# Adjusting the pressure to give Al5GaAs3P3 (P3m1) a chosen band gap

The question here is at which pressure the band gap of Al5GaAs3P3 (P3m1) reaches 2.125 eV, within 0.004 eV. Calculations with r2SCANh in the unnamed plane-wave code answer it. Before these calculations, the structures were relaxed with r2SCAN, which is a different method from the one used for the values here. Since the calculations can only be done at 0, 1, 2 and 4 GPa, the question really comes down to which of these settings gets closest.

The first run, at 0 GPa, gives 2.149 eV.

Starting at an extreme setting has a useful consequence here: the value was too high, so every remaining candidate lies on the same side. The next run used 1 GPa and returned 2.127 eV.

This is close enough to the target of 2.125 eV, and the search ends after two runs.